Selecting from crystals of space group Pc by band gap

Which of 9 crystals of space group Pc has a band gap of 2.8 eV, to within 0.1 eV? We calculate the band gap with PBE in VASP 6.6.1, one candidate at a time. Below is the formation energy of each candidate, taken from earlier calculations.

| candidate | formation energy (eV/atom) |
|---|---|
| CsRbCl8 | −0.88 |
| ZrSnO4 | −2.51 |
| Ga3InO6 | −1.69 |
| PdPtSiGe | −0.53 |
| Ta2PN2Cl | −0.70 |
| AlGaSiO5 | −2.56 |
| Nb2AsP | −0.84 |
| MgZnSi2N4 | −0.99 |
| TaNbN2 | −1.14 |

Earlier results for crystals of space group Pc show that those with a higher formation energy mostly have a smaller band gap. We use this to guide the choice.

We begin with AlGaSiO5, for which the calculation gives 3.8 eV. The value lies above the target. Moving to a higher formation energy, we calculate ZrSnO4, whose formation energy is −2.51 eV/atom, and get 2.8 eV. This crystal meets the requirement, which completes the search.